**A screen of crystals of space group R-3m by longitudinal speed of sound**

The question here is which of 13 crystals of space group R-3m reaches a longitudinal speed of sound of 7.3 km/s, within 0.2 km/s. Candidates are calculated one after the other with PBEsol, using Quantum ESPRESSO.

The following table collects the volume per atom of the candidates, as found in earlier calculations.

| candidate | volume per atom (Å³) |
|---|---|
| Ca2PI | 28.5 |
| CsInS2 | 26.1 |
| KLaO2 | 18.2 |
| Ca2SbI | 33.3 |
| NaLiCo2O4 | 8.6 |
| MgCdSe2 | 21.4 |
| Ca2BrN | 19.8 |
| LiCoO2 | 7.9 |
| Ba2PCl | 34.1 |
| KBiS2 | 26.6 |
| NaYF4 | 13.8 |
| Ca2AsI | 29.8 |
| Ti2MoB6 | 8.4 |

Among crystals of space group R-3m, earlier results suggest that the longitudinal speed of sound mostly falls as the volume per atom rises. The search uses this to choose the next candidate. KBiS2 is calculated first, with a result of 3.9 km/s. That is below the target. The next candidate therefore has a smaller volume per atom: NaLiCo2O4, at 8.6 Å³, which gives 7.4 km/s. With this result the search is complete. It took two runs in total.